Calculations with PET-OMat-S in UPET 0.3.1 are used to find a suitable biaxial strain in the (001) plane for ScTaH2 (Pmmm). The target is a mean nearest-neighbour distance of 1.941 Å. The tolerance is 0.001 Å. Calculations are restricted to the settings -1.5, -0.75, 0, +0.75 and +1.5 %.

The search starts at -0.75 %. The result is 1.936 Å. The current value is too low. It is known that stretching a crystal usually moves its atoms apart. The search therefore moves to +0.75 %, which gives 1.941 Å. This meets the tolerance. The workflow ends the search.